We want to find, among 12 crystals of space group C2/m, one whose maximum zone-centre phonon frequency without LO shift is 1120.13 cm⁻¹ to within 20.00 cm⁻¹. Each candidate is calculated in turn with PET-OMat-S+D3(BJ) in UPET 0.3.1.

The table below lists the mean nearest-neighbour distance of each candidate, taken from earlier calculations.

```
candidate  mean nearest-neighbour distance (Å)
RbKLa2S4                                2.9817
InBiSe3                                 2.7745
NbBiI8                                  2.8504
InSe                                    2.6796
In2Si2O7                                1.7270
InS                                     2.5489
Mg2SnBr6                                2.7188
ZrHf2S6                                 2.5384
ZrHfN2Cl2                               2.3191
InTe                                    2.8731
As2Te2Se                                2.6166
ZrSeS                                   2.5940
```

The choice is guided by a trend seen in earlier results for crystals of space group C2/m: a larger mean nearest-neighbour distance mostly comes with a lower maximum zone-centre phonon frequency without LO shift. A first calculation for As2Te2Se yields a maximum zone-centre phonon frequency without LO shift of 208.16 cm⁻¹. That falls short, so a crystal with a smaller mean nearest-neighbour distance is next. For In2Si2O7, with a mean nearest-neighbour distance of 1.7270 Å, we find 1129.17 cm⁻¹. That settles the search: this crystal is the one that was looked for.